Target: an effective hole mass of 1.431 mₑ (tolerance 0.009 mₑ) for Si3GeO8 (Cmmm), adjusted through the biaxial strain in the (001) plane. Method: PBE, CP2K 2026.2. Prior to these calculations, the crystal structures were relaxed with PBEsol. Calculations are available only at -1.5, 0, +1.5 and +3 %.

The first run, at 0 %, gives 1.299 mₑ. Too low. With only one run, the direction is unknown, so +1.5 % was tried next. The result is 1.360 mₑ. A straight line through the last two runs reaches the target at about +3.2 %. The nearest available setting is +3 %, which gives 1.430 mₑ. The deviation from the target of 1.431 mₑ is within the tolerance, and the search ends after three runs.